We look for the biaxial strain in the (001) plane that brings the mean nearest-neighbour distance of Co9S8 (Fm-3m) to 2.1254 Å. A deviation of 0.0010 Å is allowed. The method is PET-OMAD-S, in UPET 0.3.1. The choice of setting is limited to -2, -1, 0, +1 and +2 %.

We begin at -1 % and get 2.1042 Å. So far the value is too low. Since stretching a crystal usually moves its atoms apart, we move to 0 %. The result is 2.1131 Å. A straight line through the last two runs reaches the target at about +1.4 %. The nearest available setting is +1 %. It gives 2.1189 Å. Draw a straight line through the last two results. It meets the target near +2.1 %. So the next run is at +2 %, which gives 2.1252 Å. The result is close enough to 2.1254 Å. The search ends after four runs.